We search 14 films with (001) faces for one with an ionisation energy of 7.17 eV, within 0.20 eV, and calculate the ionisation energy with PBEsol in Quantum ESPRESSO for one candidate at a time.

The following table collects the band gap of the candidates from earlier calculations.

| candidate | crystal structure | film | band gap (eV) |
|---|---|---|---|
| Cu2S(001) | P4_32_12 | 10.4 Å | 1.0 |
| ZnSnO3(001) | C2/m | 17.7 Å | 1.3 |
| Cs2RbBr3(001) | – | 10 Å, Cs at the surface | 4.3 |
| PbSe(001) | rock salt | 9.2 Å | 0.7 |
| HfTiO4(001) | C2/m | 21.7 Å | 2.9 |
| SrWO4(001) | I4_1/a | 5.9 Å | 4.5 |
| YNbO4(001) | P2/c | 10.5 Å | 3.5 |
| Sc3Al2N5(001) | Immm | 7.6 Å | 0.3 |
| CsReO4(001) | I4_1/amd | 7.3 Å | 4.4 |
| K2MnF4(001) | I4/mmm | 6.6 Å | 0.9 |
| LiBr(001) | rock salt | 8.1 Å | 4.9 |
| TiO2(001) | rutile | 5.9 Å | 2.7 |
| Ca3Mg2Cl10(001) | – | 10 Å, Mg at the surface | 4.9 |
| Mg2Cd3O5(001) | – | 12 Å, Mg at the surface | 0.5 |

Among films with (001) faces, a larger band gap mostly goes with a higher ionisation energy, according to earlier results. The search uses this to pick candidates.

1. For PbSe(001), the first candidate, we get 4.46 eV.
2. Too low. We therefore turn to HfTiO4(001), whose band gap is larger at 2.9 eV, and obtain 6.85 eV.
3. A linear estimate from the last two results suggests a band gap of roughly 3.2 eV. The closest remaining candidate is YNbO4(001), with 3.5 eV, whose calculation yielded 7.22 eV.

This crystal is the one the search looks for, so it ends here.